# Search over biaxial strain in the (0001) plane for the target maximum zone-centre phonon frequency without LO shift of TaNbC2 (P-6m2)

The aim here is to find the biaxial strain in the (0001) plane at which TaNbC2 (P-6m2) has a maximum zone-centre phonon frequency without LO shift of 724.9 cm⁻¹, to within 1.0 cm⁻¹. The runs were done with LDA in the unnamed code. Bear in mind that we can only look at -2.4, -1.6, -0.8 and 0 %, since those are the settings for which runs can be done here.

A first calculation at 0 % yields 707.9 cm⁻¹. The first run sat at one end of the available settings and its value came out too low. That leaves only the settings on one side, so the next run uses -1.6 %, which gives 721.9 cm⁻¹. Still short of the target, though in the right direction. A run further along, at -2.4 %, yields 728.8 cm⁻¹. Neither -2.4 % nor -1.6 % gives a result within the tolerance, although these two neighbours enclose the target of 724.9 cm⁻¹. A straight line between their results reaches the target near -1.95 %. The best available setting is -1.6 %, which gives 721.9 cm⁻¹.

Each run discussed above appears in the table below, in the order it was performed.

```
strain (%)  max. phonon at Γ, no LO shift (cm⁻¹)
0                                          707.9
-1.6                                       721.9
-2.4                                       728.8
```